# Matching a wanted mean nearest-neighbour distance among crystals of space group P2/m

Which of 9 crystals of space group P2/m has a mean nearest-neighbour distance of 2.2320 Å, within 0.0300 Å? We calculate the mean nearest-neighbour distance for one candidate at a time, with LDA in CP2K.

For each candidate, the table shows its known mean atomic mass.

\begin{tabular}{lr}
\hline
candidate & mean atomic mass (u) \\
\hline
Si5Ge & 35.5 \\
Sn3SeS2 & 83.2 \\
Ge3SeS2 & 60.2 \\
Pb3SeS2 & 127.4 \\
GeSnS4 & 53.3 \\
ScAlCu2O4 & 32.9 \\
Bi4Te4SeS & 145.7 \\
Sb2TeSeS & 96.4 \\
BiSbTeSe2 & 123.3 \\
\hline
\end{tabular}

A rule of thumb guides the next pick. In earlier results for crystals of space group P2/m, those with a higher mean atomic mass mostly have a larger mean nearest-neighbour distance. First up is Bi4Te4SeS, with a mean nearest-neighbour distance of 3.0087 Å. To bring the value down, we need a lower mean atomic mass. GeSnS4 has 53.3 u and gives 2.4375 Å. The result is above the target. We turn to a crystal with a lower mean atomic mass: ScAlCu2O4, at 32.9 u. Its result is 1.8593 Å. A linear estimate points to a mean atomic mass near 46.0 u. The nearest remaining candidate is Si5Ge, with 35.5 u. Its result is 2.3364 Å. So the search comes up empty. The wanted mean atomic mass should sit between 32.9 u and 35.5 u. That follows from the results so far and from the rule that guided the search. But none of the remaining candidates lies in that range. The closest was Si5Ge, with 2.3364 Å.